## Search over pressure for a set density of Ga3PN2 (P6_3mc)

Question: at which pressure does the density of Ga3PN2 (P6_3mc) reach 5.48 g/cm³, within 0.02 g/cm³? Calculations with MACE-MPA-0 in MACE 0.3.16 are used to find out. The available settings are 0, 1.5, 3 and 6 GPa, and no others can be run.

Run 1, at 0 GPa, yields 5.15 g/cm³. So far the value is too low. Known from physics: pressure raises the density. Next run uses 3 GPa and gives 5.33 g/cm³.

The last two runs, joined by a straight line, put the target near 5.5 GPa. Next is 6 GPa, the nearest available, with 5.49 g/cm³. With 5.49 g/cm³ at 6 GPa, the search ends.